Setting the mean nearest-neighbour distance of NiSb2 (Pnnm) by varying the biaxial strain in the (001) plane

We seek the biaxial strain in the (001) plane at which NiSb2 (Pnnm) has a mean nearest-neighbour distance of 2.51 Å. A deviation of 0.01 Å is accepted. The mean nearest-neighbour distance is calculated with PBE, using VASP 6.6.1. The choice of setting is limited. A run can be made at -2.4, -1.2, 0, +1.2 and +2.4 % only.

A first calculation at 0 % yields 2.56 Å. The current value is too high. We recall that stretching a crystal usually moves its atoms apart. This points to -2.4 % as the next setting, and the calculation gives 2.51 Å. The target of 2.51 Å is thus met. The search required two runs.